A screen of crystals of space group P-3m1 for a given mean nearest-neighbour distance

Which of 10 crystals of space group P-3m1 has a mean nearest-neighbour distance of 1.951 Å, within 0.030 Å? We calculate the mean nearest-neighbour distance for one candidate at a time, with SevenNet-0+D3(BJ) in SevenNet 0.13.0. Each candidate's mean atomic mass is known in advance. It is listed below.

| candidate | mean atomic mass (u) |
|---|---|
| ZrHf2S6 | 71.2 |
| Ba3ZrTi2O9 | 49.5 |
| Gd2O3 | 72.5 |
| TiP2O6F2 | 22.2 |
| BaLi2MgP2O8 | 26.1 |
| Ca2NF | 28.3 |
| WMoS4 | 68.0 |
| AlGaCu2O4 | 36.0 |
| W2SeS3 | 90.5 |
| K3NaS2O8 | 23.7 |

For crystals of space group P-3m1, earlier results link mean atomic mass and mean nearest-neighbour distance. Where the mean atomic mass is higher, the mean nearest-neighbour distance is mostly larger too. This helps us pick candidates. Our first choice is AlGaCu2O4. The calculated mean nearest-neighbour distance is 1.888 Å. Too low. We need a higher mean atomic mass, so we take WMoS4 (68.0 u). It gives 2.405 Å. This lies above the target. So we move to a lower mean atomic mass. Ba3ZrTi2O9 has 49.5 u and gives 2.175 Å. No crystal was found. The wanted mean atomic mass lies between 36.0 u and 49.5 u, judging by the results and the rule that guided the search. The untried candidates all fall outside this range. The closest was AlGaCu2O4, with 1.888 Å.